### Finding the pressure that gives Zr4HfO10 (R-3m) its target mean nearest-neighbour distance

At which pressure does the mean nearest-neighbour distance of Zr4HfO10 (R-3m) hit 2.204 Å, within 0.002 Å? We find out by running SevenNet-l3i5 calculations in SevenNet. For this study, runs are limited to 0, 4, 8 and 12 GPa, with nothing in between.

We start at 0 GPa and get 2.215 Å. So far the result is too high. We know that pressure usually brings the atoms closer together, so that points to 4 GPa as the next setting. It gives 2.203 Å. Close enough to the target of 2.204 Å, so we are done after two runs. Interpolated between runs, the setting for exactly 2.204 Å comes to about 3.67 GPa.